Finding the strain along [010] under uniaxial stress at which MgSn2O5 (Cmcm) reaches a target band gap

In this protocol the strain along [010] under uniaxial stress is varied until the band gap of MgSn2O5 (Cmcm), calculated with PBEsol in GPAW, matches 1.896 eV within 0.010 eV. The setup permits computations at -1, 0, +1 and +2 %, and no further settings are included in the series.

A first calculation at −1 % gives a value of 2.012 eV. The extreme setting used in the first run produced a value that was too high, which leaves only one side of the range open. The run with 0 % follows and gives 1.966 eV.

Moving on in the same direction, as the last step did not go far enough, we calculate at +2 % and obtain 1.863 eV. From a straight line through the last two points, the target should lie at about +1.4 %. The closest setting that can be used is +1 %, which yields 1.916 eV. Since +1 % and +2 % are adjacent settings whose results bracket the target of 1.896 eV, and neither result falls within the tolerance, the search closes without success. The best available choice is +1 %, at 1.916 eV, and the straight line joining the two results meets the target at about +1.4 %.